The question is at which biaxial strain in the (001) plane the strain normal to the plane of GeSnC14 (P-4m2) reaches 0.558 %, within 0.080 %. We answer it with GFN1-xTB calculations in tblite. In this protocol, the allowed settings are fixed to -1, -0.5, +0.5 and +1 %. Intermediate settings cannot be run.

We start at -0.5 % and obtain 0.408 %. Known from physics: a crystal that is stretched in a plane usually gets thinner across it. With the current value too low, the search moves to -1 % and obtains 0.815 %. Since -1 % and -0.5 % are adjacent settings and their results lie on opposite sides of the target of 0.558 %, the search cannot go further. Neither is close enough. Of the two, -0.5 % comes nearer, giving 0.408 %. Drawing a straight line between the two results, the target would lie at about -0.68 %.